# Screening of crystals that contain nitrogen for density

Which of 15 crystals that contain nitrogen has a density of 13.397 g/cm³, to within 0.300 g/cm³? To answer this, the density is calculated for individual candidates in turn, using PBE in VASP.

Each candidate is listed below together with its known mean atomic mass.

\begin{tabular}{lr}
\hline
candidate & mean atomic mass (u) \\
\hline
YSc2AlN4 (P4/mmm) & 32.7 \\
ZrAlN (P31m) & 44.1 \\
TiGa3N4 (Pm-3m) & 39.1 \\
CrMo5N6 (P-3m1) & 51.3 \\
CdCo3N (Pm-3m) & 60.6 \\
HfCrN2 (P-6) & 64.6 \\
Ba6GeTeN2 (P-6m2) & 105.2 \\
Al3InN4 (P-43m) & 31.5 \\
Hf2CN (P4/mmm) & 95.7 \\
LuSbPNF2 (Pmm2) & 63.3 \\
Sc2CuGeN4 (P-6m2) & 35.3 \\
Hf3N2 (R-3m) & 112.7 \\
ZrHfTaN3 (P2\_1/m) & 82.1 \\
Sc2TaSbN4 (P-6m2) & 56.1 \\
Cd2Ni3Pd3N2 (P4mm) & 74.8 \\
\hline
\end{tabular}

For crystals that contain nitrogen, earlier results indicate that the density is mostly higher where the mean atomic mass is higher. This trend is used to select the next candidate. The initial candidate is HfCrN2, which gives 9.765 g/cm³. Since the result falls short of the target, the next candidate should have a higher mean atomic mass. This is Ba6GeTeN2 (105.2 u), which gives 5.154 g/cm³. The result for Ba6GeTeN2 moved away from the target, contrary to the rule of thumb. This indicates that the mean atomic mass is not the sole factor. The search continues. To raise the result, the next crystal has a higher mean atomic mass: Hf3N2, at 112.7 u. Its calculation gives 13.411 g/cm³. The search is therefore complete, with this crystal as the result after three runs.